We looked among 13 crystals that contain tantalum for one whose formation energy came to -3.15 eV/atom, within 0.10 eV/atom, calculating one candidate after another with PBE in GPAW 26.7.0.

The known mean atomic mass of the candidates is shown in the following table.

| candidate | structure | mean atomic mass (u) |
|---|---|---|
| Ta4GeC3 | P-43m | 104 |
| Sc2TaNbO8 | Cmmm | 41 |
| TaVTe5Se3 | P1 | 111 |
| TaNbVMoS8 | Pmmm | 56 |
| TaNbSi2 | P4/mmm | 83 |
| Sr2TaVO6 | P4/mmm | 50 |
| ScTaMo4 | F-43m | 102 |
| Ba2LaTaO6 | R-3 | 69 |
| ZrTaSi2 | Pmn2_1 | 82 |
| HfTa5N6 | P-6m2 | 97 |
| Ta2NbC3 | Immm | 82 |
| Na2Ta2P3Cl3 | Amm2 | 61 |
| TaW | Cmmm | 182 |

Among crystals that contain tantalum, a higher mean atomic mass had mostly gone together with a higher formation energy in earlier results. The search made use of this.

First came HfTa5N6, and its formation energy turned out to be -1.14 eV/atom.

With the result too high, the next pick was Sr2TaVO6, whose mean atomic mass was lower at 50 u. It gave -2.84 eV/atom.

A linear estimate from the last two results pointed to a mean atomic mass of roughly 41 u. The closest candidate left was Sc2TaNbO8 (41 u), which gave -3.09 eV/atom.

That was close enough to -3.15 eV/atom, so this crystal was the one the search had been looking for. It took three runs.